The aim was a shortest interatomic distance of 2.886 Å for MgI2 (CdI2 type), within 0.002 Å, by adjusting the biaxial strain in the plane normal to [001]. All runs were PBE+D3(BJ) calculations in the unnamed code. The set-up only allows runs at -3, -2.5, -2, -1.5, -1, -0.5, 0, +1.5, +2 and +3 %, so I can't check any intermediate values.

A first calculation at 0 % came out at 2.913 Å.

Because stretching a crystal usually moves its atoms apart, a value that is too high tells you which side of the range to search. I therefore went to −1 % and got 2.901 Å.

That was the right direction but not far enough. Continuing to −1.5 % gave 2.896 Å.

A straight line through the last two runs reaches the target at about −2.50 %. The nearest available setting is −2.5 %, which gave 2.885 Å.

That falls within the tolerance, so no further runs were needed.